Which of 10 films that contain lead has a band gap of 4.02 eV, within 0.10 eV? To answer this, we calculated the band gap of the candidates one at a time, with r2SCAN in the unnamed code. The mean nearest-neighbour distance of each candidate is known from earlier calculations and is listed in the table below.

\begin{tabular}{lrrr}
\hline
candidate & crystal structure & film & mean nearest-neighbour distance (Å) \\
\hline
RbPb2AsBr2(11-20) & P-6m2 & 8.6 Å & 3.0232 \\
SnPbTeS(11-20) & R3m & 8.8 Å & 2.7417 \\
Pb2TeSe(001) & C2/m & 7.3 Å & 2.9636 \\
PbSO3(010) & P2\_1/m & 8.0 Å & 1.7284 \\
Ti5Pb2Sb8(101) & – & 11 Å, Pb at the surface & 2.7892 \\
SiSn2Pb(11-20) & R3m & 4.5 Å & 2.7663 \\
PbSbS2Br(100) & C2/m & 13.7 Å & 2.6564 \\
Hf2Ge3Pb(100) & – & 8 Å, Pb at the surface & 2.7424 \\
BaCu2PbO3(100) & – & 13 Å, Pb at the surface & 1.9710 \\
WPbO4(001) & I4\_1/a & 6.0 Å & 1.9033 \\
\hline
\end{tabular}

For films that contain lead, previous results indicate that the band gap tends to be smaller where the mean nearest-neighbour distance is larger, and the choice of the next candidate followed this trend.

1. For PbSbS2Br(100), the first candidate, the band gap turned out to be 1.22 eV.
2. That was lower than wanted, so the search continued with WPbO4(001), which has a smaller mean nearest-neighbour distance at 1.9033 Å. Its result was 4.01 eV.

That matches the target of 4.02 eV, and the search was complete.